# Search over strain along [0001] under uniaxial stress for a target mean nearest-neighbour distance of ScAlInN3 (P3m1)

It is to be determined at which strain along [0001] under uniaxial stress the mean nearest-neighbour distance of ScAlInN3 (P3m1) is 2.1820 Å, with a tolerance of 0.0006 Å. PBEsol calculations in Quantum ESPRESSO 7.5 are used for this. Runs are possible at 0, +1, +2 and +3 % and at no other settings.

A first run was made at 0 %, giving 2.1693 Å.

Because stretching a crystal usually moves its atoms apart, a value that is too low indicates on which side the next setting should lie. The run is therefore made with +1 %. It gives 2.1732 Å.

The linear estimate based on the last two runs is about +3.3 %. Since +3 % is the nearest available setting, it was chosen, giving 2.1820 Å.

This meets the target of 2.1820 Å: at +3 %, 2.1820 Å was obtained, after three runs in all.